The aim is to find, among 10 crystals of space group P6_3/mmc, one whose mean nearest-neighbour distance comes to 2.193 Å, within 0.030 Å. I ran PBEsol in VASP 6.6.1 for one candidate at a time. The mean atomic mass of each candidate was already known. I list it below.

<table>
<tr><th>candidate</th><th>mean atomic mass (u)</th></tr>
<tr><td>Ca2Sn</td><td>66.3</td></tr>
<tr><td>CsInO2</td><td>69.9</td></tr>
<tr><td>CrMo2N</td><td>64.5</td></tr>
<tr><td>CaRuO3</td><td>37.8</td></tr>
<tr><td>WMo2N</td><td>97.4</td></tr>
<tr><td>PbS</td><td>119.6</td></tr>
<tr><td>ScN</td><td>29.5</td></tr>
<tr><td>Ni2Pd</td><td>74.6</td></tr>
<tr><td>BaAuAs</td><td>136.4</td></tr>
<tr><td>Ag2AuSn3</td><td>128.1</td></tr>
</table>

In my earlier results for crystals of space group P6_3/mmc, those with a higher mean atomic mass mostly also have a larger mean nearest-neighbour distance. I used this to guide the choice, but only within crystals of space group P6_3/mmc.

First I calculated Ni2Pd and got 2.412 Å.

The value lies above the target, so I went on to CrMo2N, whose mean atomic mass is lower (64.5 u). It gave 2.258 Å.

That is too high, so I moved to a crystal with a lower mean atomic mass: CaRuO3, at 37.8 u. It gave 2.050 Å.

The search ended with no crystal found. From the rule I followed and the values collected so far, I expected the mean atomic mass of the wanted crystal to fall between 37.8 u and 64.5 u. No candidate left untried has a mean atomic mass in that interval. Of the crystals I did compute, CrMo2N came closest, with 2.258 Å.